Finding a crystal among crystals of space group P4/mmm that has the wanted elastic constant C11

Question: which of 10 crystals of space group P4/mmm reaches an elastic constant C11 of 276.24 GPa, to within 8.00 GPa? Candidates are run one after another with SevenNet-l3i5 in SevenNet 0.13.0.

Here is the mean nearest-neighbour distance for each candidate, taken from earlier calculations.

\begin{tabular}{lr}
\hline
candidate & mean nearest-neighbour distance (Å) \\
\hline
BaSn2PbO6 & 2.2451 \\
GeSnTe2 & 3.1093 \\
NbCo2Ru & 2.6520 \\
CrAl5CuW & 2.6459 \\
Mg2TeS & 2.7968 \\
TiInP2 & 2.6193 \\
AlNi5As & 2.4097 \\
Sr2HfPbO6 & 2.2557 \\
Co9PdPt2 & 2.5666 \\
V2MnFe & 2.4825 \\
\hline
\end{tabular}

Among crystals of space group P4/mmm, a larger mean nearest-neighbour distance has mostly gone with a lower elastic constant C11 in earlier results, and the search uses that as a guide.

1. Starting with GeSnTe2, we get 80.96 GPa.
2. That is too low, so next comes a crystal with a smaller mean nearest-neighbour distance: Co9PdPt2, at 2.5666 Å. It gives 273.69 GPa.

This is the crystal the search was after, found after two runs.